Identification of a crystal with a given elastic constant C44 among crystals that contain gallium

The search concerned 10 crystals that contain gallium. An elastic constant C44 of 174 GPa, with a tolerance of 3 GPa, was to be found, and the candidates were calculated one at a time at the PET-MAD-S 1.6 level with UPET. The candidates are listed below together with their formation energy, taken from earlier calculations.

```
candidate          formation energy (eV/atom)
Ga5InP6 (P3m1)                          -0.48
HfZn3Ga3 (R-3m)                         -0.18
GaIn2As2N (I-4m2)                       -0.18
GaAs (rock salt)                        -0.03
Ga2In2Sb3P (R3m)                        -0.18
Al3Ga3Cd2 (P-4m2)                        0.14
AlGaBN3 (P3m1)                          -0.90
GaAlN2 (P-4m2)                          -1.16
GaIr2Sb (P-6m2)                         -0.24
Al2GaP3 (I-4m2)                         -0.66
```

Earlier results for crystals that contain gallium show that those with a higher formation energy mostly have a lower elastic constant C44. This is used to guide the choice of candidates.

The first candidate was GaIr2Sb, for which an elastic constant C44 of 103 GPa was obtained. The value falls short of the target. Accordingly, AlGaBN3, whose formation energy is lower at -0.90 eV/atom, was calculated next and yielded 110 GPa. A result below the target was obtained, so GaAlN2 was selected, having a lower formation energy of -1.16 eV/atom. The calculation gave 174 GPa. This crystal meets the tolerance and is recorded as the result of the search, which required three runs.